Which of 10 crystals that contain tellurium has a Fermi velocity of 3.048 ×10⁵ m/s, to within 0.200 ×10⁵ m/s? To answer this, the Fermi velocity is calculated for individual candidates in turn, using PBE in VASP 6.6.1. Structural relaxation was carried out in advance with PBEsol, not with the method used for the values reported here.

The mean atomic masses of the candidates are known beforehand and are tabulated below.

| candidate | mean atomic mass (u) |
|---|---|
| Hg2TeS (P4/mmm) | 140.2 |
| Hg2TeS (R-3m) | 140.2 |
| BiTe3 (R3m) | 147.9 |
| CrCdTeS (P3m1) | 81.0 |
| RhTe2 (CdI2 type) | 119.4 |
| CdCoTe2 (R3m) | 106.6 |
| SnTeSe (P3m1) | 108.4 |
| KVTe2 (R3m) | 86.3 |
| FeNiTe2 (P-3m1) | 92.4 |
| MnNiTe2 (P-3m1) | 92.2 |

Among crystals that contain tellurium, a higher mean atomic mass has in earlier results mostly gone with a higher Fermi velocity. The choice of candidates is guided accordingly.

The search begins with Hg2TeS (P4/mmm). Its Fermi velocity is calculated as 6.868 ×10⁵ m/s.

Since the result exceeds the target, the next candidate should have a lower mean atomic mass. This is FeNiTe2 (92.4 u), which gives 3.037 ×10⁵ m/s.

The crystal sought has thus been found after two runs.